## A target formation energy among crystals of space group R3m

Which of 14 crystals of space group R3m reaches a formation energy of -2.53 eV/atom, within 0.10 eV/atom? We answer this with MACE-MPA-0+D3(BJ) in MACE 0.3.16, calculating one candidate at a time. From earlier calculations, the mean nearest-neighbour distance of every candidate is known:

```
candidate,mean nearest-neighbour distance (Å)
ZnIn2S4,2.441
HgPbTeSe,2.811
CaZnO2,2.051
BiAsTe2Se,2.926
Ga5SbAs4,2.470
GaInTe2,2.673
MgScGaO4,1.979
Sb3AsTe4Se2,2.914
Zn3CdO4,2.004
CdPbSeS,2.826
In2SbAs,2.697
Si3SnO8,1.634
In4SeS3,2.566
Al2TeSe,2.536
```

This trend holds for crystals of space group R3m in earlier results: as the mean nearest-neighbour distance gets larger, the formation energy mostly gets higher. It guides which candidate comes next. The first candidate is HgPbTeSe, with a formation energy of -0.07 eV/atom. That is too high, so the next candidate has a smaller mean nearest-neighbour distance: Si3SnO8, at 1.634 Å. It gives -2.49 eV/atom. This crystal reaches the target of -2.53 eV/atom within the tolerance, and the search stops.